The share of Te replaced by Se is adjusted until the formation energy of Ag2HgSiTe3O (Cm) lies within 0.007 eV/atom of −0.513 eV/atom. Each run uses HSE06 as implemented in VASP 6.6.1. Runs could be carried out at 0, 33.3, 66.7 and 100 % and at no other setting.

Starting at 100 %, the calculation returns −0.571 eV/atom. The first run was made at an extreme setting. Its result was too low. This left only the settings on one side as candidates. The next choice was 33.3 %, which gave −0.483 eV/atom. A linear estimate puts the target at roughly 56 %. The nearest setting, 66.7 %, gives −0.515 eV/atom. The result meets the target of −0.513 eV/atom within the tolerance. No further run is needed, and the search ends after three runs.